# Tuning the volume per atom of CrWSi2Ge2 (Amm2) by biaxial strain in the (100) plane

This search aimed to find the biaxial strain in the (100) plane that brings the volume per atom of CrWSi2Ge2 (Amm2) to 14.36 Å³, within 0.05 Å³. All runs used MACE-MPA-0 in MACE. Calculations could be set up at -2, -1, 0, +1 and +2 % and at no other settings.

Starting at 0 %, we obtained 13.86 Å³. Because stretching a crystal usually gives it more volume and the last result was too low, the next setting followed directly: +1 %. Its run gave 14.10 Å³. A linear estimate from the last two runs gave about +2.1 %. At +2 %, the nearest available setting, the result was 14.34 Å³. It lay within the tolerance, and the search stopped there.

The runs described above are collected in the following table, in the order they were made.

| strain (%) | volume per atom (Å³) |
|---|---|
| 0 | 13.86 |
| 1 | 14.10 |
| 2 | 14.34 |